**A target ionisation energy among films with (100) faces**

We now seek, among 10 films with (100) faces, a crystal with an ionisation energy of 5.486 eV, allowing 0.100 eV. The ionisation energy is obtained with PBE in Quantum ESPRESSO 7.5 for one candidate after another. We begin from the band gap of the candidates, available from earlier calculations and listed below.

```
candidate         crystal structure                   film  band gap (eV)
YScAlN3(100)                   C2/m                  9.6 Å          0.816
Zr3S2O4(100)                      –  7 Å, S at the surface          1.404
WO3(100)                     P4/ncc                  5.3 Å          2.706
Zn3Cd2TeSe4(100)               Imm2                  8.5 Å          1.410
Na2BiSbO4(100)                   C2                 11.8 Å          1.601
Sr4Sb2O(100)                 I4/mmm                 10.0 Å          0.393
MgGeN2(100)                  Pna2_1                 11.1 Å          1.274
BaLaGaO4(100)                  I4mm                  7.9 Å          2.156
Sc5GaN6(100)                   C2/m                 13.5 Å          0.268
In3Sb2As(100)                 I-4m2                  4.6 Å          0.857
```

Among films with (100) faces, a larger band gap has mostly gone together with a higher ionisation energy in earlier results, and the search makes use of this. We begin with MgGeN2(100) and obtain 4.827 eV. This is too low, so the next candidate should have a larger band gap: Na2BiSbO4(100), with a band gap of 1.601 eV. It gives 5.477 eV. This crystal is therefore the one we were looking for.